Finding a crystal with a set mean nearest-neighbour distance among crystals that contain tin

Among 11 crystals that contain tin, I am looking for one with a mean nearest-neighbour distance of 2.75 Å, within 0.02 Å. I calculate the mean nearest-neighbour distance one candidate at a time with r2SCAN in the unnamed code.

The following table lists the known mean atomic mass for each candidate.

| candidate | structure | mean atomic mass (u) |
|---|---|---|
| SiGe4Sn3 | Cm | 84 |
| MgScGaSnN4 | Pm | 39 |
| MgZnSn | half-Heusler | 69 |
| Ni3Sn2Sb | P6/mmm | 89 |
| GaCu2Ag4Sn | Amm2 | 93 |
| Si9Ge2Sn | P31m | 43 |
| CuAg2Pd3Sn2 | Pmm2 | 104 |
| Hf5CuSn3 | P6_3/mcm | 146 |
| SnC | rock salt | 65 |
| Li13Sn5 | P-3m1 | 38 |
| Ge3Sn3As8 | R3 | 84 |

I used a trend from earlier results for crystals that contain tin. Those with a higher mean atomic mass mostly also have a larger mean nearest-neighbour distance.

1. First I calculated Ge3Sn3As8, and the mean nearest-neighbour distance is 2.51 Å.
2. The value is below the target. I therefore chose CuAg2Pd3Sn2, with its higher mean atomic mass of 104 u, and got 2.80 Å.
3. A straight line through the last two results puts the target at a mean atomic mass of about 101 u. Of the remaining candidates, GaCu2Ag4Sn comes nearest (93 u), and it gives 2.76 Å.

I therefore ended the search here, since this is the crystal I set out to find.